Which of 8 crystals of three elements has a density of 4.2 g/cm³, within 0.1 g/cm³? The density is calculated with PBE in VASP, one candidate at a time. The mean atomic mass is already known for each candidate and is listed below.

```
candidate         structure  mean atomic mass (u)
NaScO2             I4_1/amd                    25
CaVO3      cubic perovskite                    28
In2AsP                I-42d                    84
SrCr2As2             I4/mmm                    68
Zn5Se2S3               Imm2                    58
ZrAl2Sn                Pmm2                    66
HfVN2                P4/mmm                    64
MoTeO6                 Cmcm                    40
```

Within crystals of three elements, earlier data show that crystals with a higher mean atomic mass mostly also have a higher density. This is used to direct the search. First, ZrAl2Sn is calculated, giving 5.4 g/cm³. Since the result is too high, Zn5Se2S3 is chosen next for its lower mean atomic mass of 58 u. The result is 5.1 g/cm³. The result exceeds the target, so the search turns to a lower mean atomic mass. With MoTeO6, whose mean atomic mass is 40 u, the value is 4.8 g/cm³. This is too high, so a crystal with a lower mean atomic mass is taken next: CaVO3, whose mean atomic mass is 28 u. It gives 4.2 g/cm³. This crystal is the one sought, and the search ends here.